The strain normal to the plane of Li2O (antifluorite) is to reach 0.48 %, within 0.05 %, by a suitable choice of biaxial strain in the (001) plane. Calculations with LDA in VASP 6.6.1 find it. We may compute the crystal at -2, -1, +1 and +2 % and at no other setting.

Run 1, at +1 %, gives -0.23 %. So far the result is too low, and a crystal that is stretched in a plane usually gets thinner across it. This points to -1 %, which gives 0.25 %. By a straight line through the last two runs, the target lies at about -2.0 %. Running -2 %, the closest available, yields 0.51 %. This lies within the tolerance, so the search ends after three runs.